Target: a Fermi velocity of 6.19 ×10⁵ m/s ± 0.07 ×10⁵ m/s for MoP (WC type). Runs with r2SCAN in Quantum ESPRESSO 7.5 vary the biaxial strain in the (0001) plane until the target is met. The crystal structures come from an earlier relaxation with PBEsol. Runs are possible only at -2.4, -1.2, 0, +1.2 and +2.4 %.

The first try uses 0 % and yields 6.60 ×10⁵ m/s. The value is too high. To learn which way it moves, we run at +1.2 % as well and obtain 6.23 ×10⁵ m/s. This lies within the tolerance, so the search ends after two runs.